# Finding the biaxial strain in the (001) plane that gives CeFeCoGe2 (I-4m2) the wanted mean nearest-neighbour distance

The target is a mean nearest-neighbour distance of 2.4955 Å for CeFeCoGe2 (I-4m2), within 0.0020 Å, and the setting to be found is the biaxial strain in the (001) plane. All runs use PET-OMat-S in UPET. Calculations can be run only at the following settings: -1, 0, +1 and +2 %.

We start at 0 %, which gives 2.5075 Å. The value so far is too high. Since stretching a crystal usually moves its atoms apart, the next run moves to -1 %, which gives 2.4955 Å. This meets the tolerance, and no further runs are needed.